A crystal of specified Young's modulus from crystals of space group P4/mmm

Which of 9 crystals of space group P4/mmm has a Young's modulus of 187.89 GPa, within 4.00 GPa? The Young's modulus is calculated with SevenNet-0 in SevenNet 0.13.0, one candidate at a time.

For each candidate, the formation energy from earlier calculations is as follows.

| candidate | formation energy (eV/atom) |
|---|---|
| GePb3Se4 | -0.452 |
| Al2NiRu | -0.734 |
| Sr2HfTaO6 | -3.129 |
| CaCuO2 | -1.805 |
| TaNbPb2O6 | -2.018 |
| Rb2IBr | -1.701 |
| FeHgPt2 | 0.023 |
| CaYSbS | -1.509 |
| BeNiPt2 | -0.416 |

Earlier results for crystals of space group P4/mmm show that a higher formation energy mostly goes with a lower Young's modulus. This guides the choice among the candidates. GePb3Se4 comes first and gives 58.81 GPa. Too low, hence a lower formation energy. Sr2HfTaO6, at -3.129 eV/atom, gives 186.80 GPa. The value falls inside the tolerance, so the search stops with this crystal.